This section determines the strain along [001] under uniaxial stress at which AlAs (zinc blende) has a transverse strain of 0.789 %, within 0.080 %, using PBE in VASP 6.6.1. Calculations can only be run at -2.4, -1.2, +1.2 and +2.4 %.

The search begins at +1.2 %, which gives −0.377 %. It is known that a crystal that is stretched in one direction usually shrinks across it. As the current value is too low, the next setting is −1.2 %, and it gives 0.392 %. Drawing a straight line through the last two results puts the target near −2.4 %, so the next run is at −2.4 %. It gives 0.797 %. With this, the search is complete after three runs.